Which of the crystals of four elements has the wanted minimum optical phonon frequency?

Using PET-OMat-S in UPET 0.3.1, I calculate the minimum optical phonon frequency of one candidate at a time until one of 11 crystals of four elements reaches 96.87 cm⁻¹, within 5.00 cm⁻¹.

From earlier calculations I already know the bulk modulus of each candidate:

```
candidate	bulk modulus (GPa)
AlGa4As2P3 (R3m)	69.59
LaYAl2Si2 (Imm2)	80.08
TiGaNiRu (P4mm)	175.77
ZnFeCuMo (P4mm)	155.76
VIr2RuO8 (Cmm2)	232.46
CaAl2SiPb (P3m1)	46.39
TaVCN (P-6)	277.87
Zn2CdTeS2 (P3m1)	50.13
Co3NiSi2Ge2 (Pm)	164.21
HfTi2MoC4 (P2/m)	264.59
Ge4SnTe4S (R3m)	29.83
```

I choose the next candidate using a trend from earlier results: in crystals of four elements, a higher bulk modulus mostly comes with a higher minimum optical phonon frequency.

I start with AlGa4As2P3, whose minimum optical phonon frequency comes out as 46.04 cm⁻¹.

The value falls short of the target, so I move to ZnFeCuMo, whose bulk modulus of 155.76 GPa is higher. The calculation gives 122.39 cm⁻¹.

That is too high, so I turn to a crystal with a lower bulk modulus: LaYAl2Si2, whose bulk modulus is 80.08 GPa. It gives 96.65 cm⁻¹.

This is the crystal I was looking for, so the search ends here.